At which biaxial strain in the (111) plane does the longitudinal speed of sound of Si (diamond) reach 8.87 km/s, within 0.02 km/s? Calculations with PBEsol in Quantum ESPRESSO are used to find out. Runs can be done only at -2, -1, 0, +1 and +2 %, and at no other settings.

First up is 0 %, giving 8.69 km/s. This is too low, and the right direction is not yet known. At -1 %, the second run gives 8.79 km/s. Drawing a straight line through the last two results puts the target near -1.8 %. We run the nearest available setting, -2 %, and get 8.88 km/s. That is within tolerance of the target, so the search stops here after three runs.

Here are all the runs from above, in the order they were carried out.

| strain (%) | longitudinal speed of sound (km/s) |
|---|---|
| 0 | 8.69 |
| -1 | 8.79 |
| -2 | 8.88 |